**Search over pressure for a target volume per atom in CuSbSO (R3m)**

Calculations with SevenNet-0 in SevenNet were used to establish at which pressure the volume per atom of CuSbSO (R3m) comes to 18.5 Å³, with a tolerance of 0.1 Å³. Runs can be carried out at 0, 2, 4 and 8 GPa and at no other settings.

An initial calculation at 8 GPa resulted in 15.9 Å³. Because pressure lowers the volume per atom, a result that is too low indicates on which side the next setting lies. 4 GPa was therefore run, giving 16.7 Å³.

This moved towards the target without reaching it. Continuing in the same direction, 2 GPa gave 17.6 Å³. From a straight line through the last two points, the target is expected at approximately 0.0 GPa, so the nearest available setting, 0 GPa, was used next, giving 18.6 Å³. This lies within the tolerance, and the search was completed.